The aim is to find, among 13 single layers, one with an electron affinity of 4.243 eV (tolerance 0.050 eV). Each candidate is calculated in turn with HSE06 in VASP 6.6.1. All crystal structures had been relaxed with PBE+D3(BJ) before these calculations.

The table lists the band gap of each candidate, taken from earlier calculations.

```json
[
  {"candidate": "CdI2", "band gap (eV)": 3.442},
  {"candidate": "NaBH4O4", "band gap (eV)": 6.244},
  {"candidate": "Al2SeS", "band gap (eV)": 2.873},
  {"candidate": "CdF2", "band gap (eV)": 5.895},
  {"candidate": "MoTe4Br", "band gap (eV)": 1.618},
  {"candidate": "CdBr2", "band gap (eV)": 4.524},
  {"candidate": "SbI3", "band gap (eV)": 2.774},
  {"candidate": "Bi4Te5Se", "band gap (eV)": 1.389},
  {"candidate": "LiHf2CuSe5", "band gap (eV)": 1.159},
  {"candidate": "Sb2TeSeS", "band gap (eV)": 1.063},
  {"candidate": "InAgI4", "band gap (eV)": 1.647},
  {"candidate": "CdCl2", "band gap (eV)": 5.386},
  {"candidate": "ZrSe2", "band gap (eV)": 1.061}
]
```

Among single layers, a larger band gap has mostly gone with a smaller electron affinity in earlier results. The choice follows this.

The search begins with NaBH4O4, at 1.084 eV.

Below the target, hence Sb2TeSeS next, whose band gap of 1.063 eV is smaller. Result: 4.333 eV.

A linear estimate from the last two results points to a band gap near 1.207 eV, so we take LiHf2CuSe5 (1.159 eV), the nearest remaining, and get 4.015 eV.

The search ends without a match. The results so far and the search rule put the wanted band gap between 1.063 eV and 1.159 eV, and no untried candidate falls in that range. The closest result was that of Sb2TeSeS, at 4.333 eV.